**Finding the pressure that gives CdTe (zinc blende) a chosen change in volume per atom**

We want to know at which pressure the change in volume per atom of CdTe (zinc blende) reaches −2.255 %, within 0.300 %. We answer this with r2SCAN calculations in VASP. Runs are available at 1, 2, 3 and 4 GPa and at no other settings.

Starting at 3 GPa, we get a result of −6.157 %. The result is lower than wanted. Which way to move is not yet known from one run, so the next calculation is at 2 GPa. It gives −4.355 %. Drawing a straight line through the last two points puts the target near 0.8 GPa. We run the closest available setting, 1 GPa, and obtain −2.286 %. With this result inside the tolerance, we stop after three runs.